Data on crystals of three elements: selection by Young's modulus

Sought: a crystal among 10 crystals of three elements whose Young's modulus is 173.3 GPa, within 10.0 GPa. The Young's modulus is obtained with PET-OMAD-S in UPET 0.3.1, for one candidate at a time.

For each candidate, the volume per atom had already been calculated. These values are collected in the table below.

```
candidate          volume per atom (Å³)
Pt4TeS3 (I-42m)                   20.26
In7BAs8 (Pmm2)                    26.13
Ta2AgRu (I4/mmm)                  15.99
KTlO2 (R-3m)                      15.58
HfZnN2 (I4_1/amd)                 11.04
ZnBeS2 (P-4m2)                    16.57
Nb4C4N (Cm)                       11.65
WMoO4 (Cmmm)                      10.91
HfV3Si4 (Pmm2)                    14.03
YPO4 (I4_1/amd)                   11.88
```

For crystals of three elements, earlier results indicate that the Young's modulus mostly falls as the volume per atom rises. Candidates were therefore chosen on this basis. First, WMoO4 is calculated, giving a Young's modulus of 334.8 GPa. Since the value is too high, a candidate with a larger volume per atom is chosen. ZnBeS2 (16.57 Å³) gives 116.2 GPa. The straight line through the two latest results indicates a volume per atom of about 15.09 Å³. Among those left, KTlO2, at 15.58 Å³, is nearest. It yields 87.4 GPa. The result for KTlO2 has moved away from the target, against the rule of thumb, so the volume per atom is not all that counts. The search is continued. A crystal with a smaller volume per atom is required, as the last value is too low. YPO4, whose volume per atom is 11.88 Å³, yields 170.1 GPa. The target 173.3 GPa is thereby met, so this crystal was taken as the one looked for.